The question is this. At which biaxial strain in the (001) plane does the density of ZrHf3O8 (P1) reach 9.07 g/cm³, within 0.02 g/cm³? Calculations with MACE-MPA-0 in MACE 0.3.16 will answer it. Only the settings -1.5, -0.75, 0, +0.75 and +1.5 % can be computed. Values between them are not available.

We begin at 0 %. The result is 9.16 g/cm³. The current value is too high. We recall that stretching a crystal usually lowers its density. This points to +1.5 % as the next setting, and the calculation gives 8.98 g/cm³.

A straight line through the last two runs reaches the target at about +0.75 %. The nearest available setting is +0.75 %. It gives 9.07 g/cm³. This is within the tolerance. No further run is needed.